**Determination of the biaxial strain in the (11-20) plane that yields a prescribed volume per atom in CaSi2 (CdI2 type)**

A sequence of runs with MACE-MPA-0 in MACE 0.3.16 is carried out to identify the biaxial strain in the (11-20) plane at which the volume per atom of CaSi2 (CdI2 type) equals 21.15 Å³ within 0.03 Å³. The settings considered here are restricted to -2.25, -1.5, -0.75 and 0 %.

Starting at -0.75 %, the calculation gives 20.95 Å³.

It is known that stretching a crystal usually gives it more volume. With the current value too low, the calculation was therefore repeated at 0 %, which yielded 21.16 Å³.

The target is thus reached within the tolerance, and the search was completed after two runs.

Interpolated between the calculated points, exactly 21.15 Å³ would be obtained at approximately -0.036 %.